I tried to determine the strain along [100] under uniaxial stress at which RbLiTa2O6 (Pmm2) reaches a density of 7.05 g/cm³, allowing a deviation of 0.01 g/cm³. All runs were done with optB88-vdW in CP2K 2026.2. My calculations are limited to the settings -1, 0, +1 and +2 %.

At 0 %, where I began, the value came out as 7.13 g/cm³. The value so far was too high. Since stretching a crystal usually lowers its density, I moved to +2 %, which gave 7.05 g/cm³. Because this result is within the tolerance of the target, I did not need any further runs.